Which of 10 crystals of space group Pmmn reaches a Young's modulus of 410.2 GPa, to within 20.0 GPa? Candidates are calculated in turn with PET-MAD-S 1.6 in UPET. Earlier calculations provide the volume per atom of all candidates, as summarized below.

```
candidate  volume per atom (Å³)
K3AuSi4                    29.1
Cu2AgSn                    15.7
Au3Pb                      21.6
VPdPt                      14.3
WMoB8                       8.4
ScTiN2                     10.4
Li2Al3Ag3                  16.0
CuAg2Sn                    17.3
CaCdF4                     13.2
ScInN2                     11.9
```

The choice is guided by earlier results for crystals of space group Pmmn: in these, a larger volume per atom mostly comes with a lower Young's modulus.

Cu2AgSn comes first and gives 76.8 GPa. The value is too low, which points to a smaller volume per atom. The next candidate, ScTiN2 at 10.4 Å³, gives 410.6 GPa. This is the crystal sought, and the search ends.